We want the pressure that brings the electronic permittivity of ScInW2O8 (P-3m1) to 3.85, to within 0.03. Calculations with PBEsol in the unnamed code are used to find it. Calculations are available only at the following settings: 0, 2, 4, 6 and 8 GPa.

The first run, at 0 GPa, gives 3.66. With the first result too low and the first setting already at the edge of the range, there is only one direction left to search. Running 4 GPa next gives 3.99. A straight line through the last two runs reaches the target at about 2.3 GPa. The nearest setting available is 2 GPa, which gives 3.84. The result is within the tolerance, which ends the search.